MgZn3O4 (P3m1): the biaxial strain in the (0001) plane is sought at which the density equals 5.08 g/cm³ within 0.01 g/cm³. Runs use PET-OMat-S+D3(BJ) in UPET. Runs are available only at -3.6, -2.4, -1.2 and 0 %.

Run 1 at 0 % yields 4.89 g/cm³. The result so far is too low, and stretching a crystal usually lowers its density. This points to -2.4 %, which gives 5.01 g/cm³. From a straight line through the two latest results, the target is expected near -3.8 %. At -3.6 %, the nearest setting available, the result is 5.08 g/cm³. This meets the target of 5.08 g/cm³ within tolerance, so no further runs are needed.